The target is a bulk modulus of 120.8 GPa ± 4.0 GPa. Among 12 crystals that contain indium, candidates are calculated one by one using AM05 (SIESTA 5.4.2). The volume per atom of the candidates, known from previous calculations, is listed below.

| candidate | structure | volume per atom (Å³) |
|---|---|---|
| InAs | wurtzite | 28.87 |
| InN | wurtzite | 15.81 |
| InSb | wurtzite | 35.40 |
| GaIn4As4P | I-4m2 | 27.14 |
| NaIn2 | P6/mmm | 25.91 |
| GaIn3P4 | P-43m | 24.44 |
| InCu2Sb | P-6m2 | 18.62 |
| InCd2AgSe4 | I-42m | 28.12 |
| InP | wurtzite | 25.94 |
| MgZnIn4O8 | F-43m | 13.07 |
| AlInO3 | R3m | 11.10 |
| ScIn2Cu3O6 | C2/m | 13.55 |

The selection is guided by earlier results for crystals that contain indium: in these, the bulk modulus mostly falls as the volume per atom rises.

Starting with InP, the bulk modulus is 63.8 GPa. The value falls short of the target. InN, whose volume per atom is smaller at 15.81 Å³, is calculated next. It gives 119.2 GPa. The crystal therefore matches the target of 120.8 GPa within tolerance, after two runs.